The task is set for Cu3Ag3Pt (Cmcm). At which biaxial strain in the (100) plane does its volume per atom come to 14.26 Å³, within 0.01 Å³? Calculations with PBEsol in VASP 6.6.1 are used to answer this. Only the settings -0.5, 0, +0.5 and +1 % are available for runs.

The search is started at 0 %. The result is 14.16 Å³. The present value is too low. The side to search is set by a known relation: stretching a crystal usually gives it more volume. Accordingly +0.5 % is used. It yields 14.21 Å³. A straight line through the last two results points to about +1.00 %. The closest available setting, +1 %, gives 14.26 Å³. The result is close enough to 14.26 Å³, and the search is complete.